**Search among crystals that contain zinc for a target mean nearest-neighbour distance**

This memo sets out a search among 12 crystals that contain zinc for a mean nearest-neighbour distance of 2.3668 Å within 0.0200 Å, calculating one candidate at a time with PBEsol in VASP 6.6.1.

The candidates and their known mean atomic masses are listed below.

```
candidate	mean atomic mass (u)
HfTiZn2Cu4Se8 (C2)	77.69
Li4ZnAg2Sn (R3m)	53.45
Mg3ZnCd2Te6 (P31m)	94.06
ZnCu2PbSe2S2 (Fmm2)	77.72
MgZn3Cl8 (P1)	42.00
Zn4Fe4CO (Pmmm)	51.29
ZnIn2Se4 (I-4)	87.27
ZnFeCo2Ni4 (Pmm2)	59.23
Li4Zn4Sb3P (P-43m)	57.13
Zn2Cd2TeSe2S (P3m1)	84.15
Zn3CdSe2S2 (Pm)	66.33
Mg3Zn2GeO6 (P1)	31.02
```

Past results for crystals that contain zinc suggest that a higher mean atomic mass mostly means a larger mean nearest-neighbour distance, and this is used to guide the search.

Mg3Zn2GeO6 was calculated first and gives 1.9511 Å. Next comes Zn3CdSe2S2, chosen for its higher mean atomic mass of 66.33 u because the last result was too low, and it yields 2.3717 Å. The result lies within tolerance of the target of 2.3668 Å, so the search closes with this crystal.